# Finding the biaxial strain in the (11-20) plane that gives IrRu3 (P-3m1) the wanted in-plane stress

Using VASP with PBEsol, I searched for the biaxial strain in the (11-20) plane at which the in-plane stress of IrRu3 (P-3m1) comes to −9.17 GPa, within 2.00 GPa. The runs are limited to the following settings: -2, -1, +1 and +2 %.

The first calculation, at +2 %, gives 14.06 GPa. The value so far is too high. Since more stretching needs more tensile stress, the next run goes to −1 %, which gives −7.89 GPa. That meets the target of −9.17 GPa within the tolerance. The search is finished.